The Young's modulus of CdSiAs2 (I-42d) should reach 81.1 GPa, within 1.0 GPa. The share of As replaced by Sb needed for this is found from r2SCAN calculations in VASP. Calculations are available only at the following settings: 0, 25, 50, 75 and 100 %.

The search begins at 0 %, with a result of 89.4 GPa. Because the first setting lay at the limit of the range and the value came out too high, only one side is left to search. The run at 50 % gives 74.5 GPa.

A straight line through the two latest runs gives about 28 %. Rounded to the nearest setting, 25 %, the run yields 81.7 GPa. The target of 81.1 GPa is thus met within the tolerance, and the search stops here.